We want to find the biaxial strain in the (001) plane at which Si7Ge (P-43m) has a mean nearest-neighbour distance of 2.357 Å, within 0.001 Å. The runs are done with PBEsol, using GPAW 26.7.0. It is worth stating the constraint explicitly: the only settings available for runs are -2.25, -1.5, -0.75 and 0 %.

The first run, at 0 %, gives 2.364 Å.

The value so far is too high. Since stretching a crystal usually moves its atoms apart, the next setting should lie on the side this indicates, and so we take -0.75 %, which gives 2.357 Å.

This result is within the tolerance, so the search is finished.